Runs with PBEsol in VASP determine the share of Mo replaced by W at which MoTe2 (single layer) has an ionisation energy of 4.851 eV, within 0.010 eV. Only the settings 0, 33.3, 66.7 and 100 % are available for this search.

The search begins at 33.3 %, which yields 4.874 eV. The result lies above the target. A second run at 100 % shows the direction and gives 4.754 eV.

The runs at 33.3 % and 100 % enclose the target. A run at 66.7 %, between them, gives 4.814 eV. No available setting meets the target of 4.851 eV. It lies between the results for the neighbouring settings 33.3 % and 66.7 %, neither of which comes close enough. The nearer one, 33.3 %, gives 4.874 eV, and linear interpolation places the target near 46 %.

The table that follows collects the runs described above in chronological order.

```
share replaced (%),ionisation energy (eV)
33.3,4.874
100,4.754
66.7,4.814
```